**Finding a crystal with a set shear modulus among crystals of space group Cmm2**

This brief looks among 11 crystals of space group Cmm2 for one with a shear modulus of 82 GPa, with a tolerance of 4 GPa. Runs use PET-OMat-S in UPET 0.3.1, one candidate at a time. The table below lists the formation energy of every candidate, taken from earlier calculations.

```
candidate,formation energy (eV/atom)
TaCu3Te2S2,-0.45
ZrFe3Mo3Ge6,-0.19
Na3LiBr2Cl2,-1.77
MgCd3Se2S2,-0.80
TaNbW2Si8,-0.37
Mg3Zn3Cd2Se8,-0.88
Ta5W3,-0.03
Mg3Zn3Cd2S8,-0.99
Si5GePb2,0.29
Ni3Rh5,0.04
TaW2Mo,-0.06
```

Among crystals of space group Cmm2, a higher formation energy has mostly gone with a higher shear modulus in earlier results. This guides which candidate I try next. The search begins with Mg3Zn3Cd2S8, with a shear modulus of 23 GPa. Below the target, so the next candidate should have a higher formation energy. ZrFe3Mo3Ge6, at −0.19 eV/atom, gives 84 GPa. This crystal meets the target, which ends the search after two runs.